Which of 11 crystals of four elements has a volume per atom of 18.2 Å³, within 0.5 Å³? The volume per atom is calculated for one candidate at a time with MACE-MPA-0+D3(BJ) in MACE 0.3.16. The mean atomic mass of each candidate is already known:

| candidate | structure | mean atomic mass (u) |
|---|---|---|
| MgSiSb2O8 | Amm2 | 35.33 |
| Sr2NiTeO6 | I4/m | 45.75 |
| CuSbPI | P3m1 | 85.80 |
| La2MgMnO6 | R-3 | 45.31 |
| NbReWS6 | Cm | 72.81 |
| Zn4Si3GeN8 | P-4 | 33.15 |
| Zr2HfTiS8 | Amm2 | 55.44 |
| Ba2HfTiO6 | Amm2 | 59.70 |
| KGaSnO4 | P6_3 | 41.65 |
| Al4In2WO12 | P1 | 37.55 |
| BaTi2PbO6 | P4/mmm | 53.63 |

Candidates are selected according to a trend among crystals of four elements: earlier results show that a higher mean atomic mass mostly goes with a larger volume per atom. Calculation begins with Al4In2WO12, whose volume per atom is 10.4 Å³. Since the value is too low, Ba2HfTiO6 follows, with its higher mean atomic mass of 59.70 u. The result is 14.0 Å³. From the last two results, a linear estimate gives a mean atomic mass of about 85.54 u. The closest candidate left is CuSbPI (85.80 u), which gives 23.2 Å³. A straight line through the last two results puts the target at a mean atomic mass of about 71.62 u. Of those left, NbReWS6 comes nearest (72.81 u) and gives 18.2 Å³. This crystal meets the criterion, and the search concludes after four runs.